### Setting the volume per atom of CoNiSi4 (Pmmn) by varying the biaxial strain in the (100) plane

For CoNiSi4 (Pmmn), the volume per atom depends on the biaxial strain in the (100) plane. The aim is a volume per atom of 13.256 Å³, within 0.050 Å³. We calculate it with WC in SIESTA. Calculations are available only at the following settings: -3, -1.5, 0, +1.5 and +3 %.

At 0 %, the starting point, the value is 12.788 Å³. The current value is too low. We recall that stretching a crystal usually gives it more volume. This points to +1.5 % as the next setting, and the calculation gives 13.017 Å³.

A straight line through the last two runs reaches the target at about +3.1 %. The nearest available setting is +3 %. It gives 13.243 Å³. That value falls within the tolerance, and the search stops here.